At which pressure does the volume per atom of Co3PtSi2Ge2 (Pm) come to 12.99 Å³, within 0.04 Å³? We answer this with rev-vdW-DF2 calculations in CP2K. Only the settings 0, 3, 6 and 12 GPa are available for runs.

Run 1 at 0 GPa gives 13.42 Å³.

It is known that pressure lowers the volume per atom. With the value too high, the next setting is 6 GPa, and it gives 12.98 Å³.

That lies within tolerance of the target of 12.99 Å³. The search ends after two runs.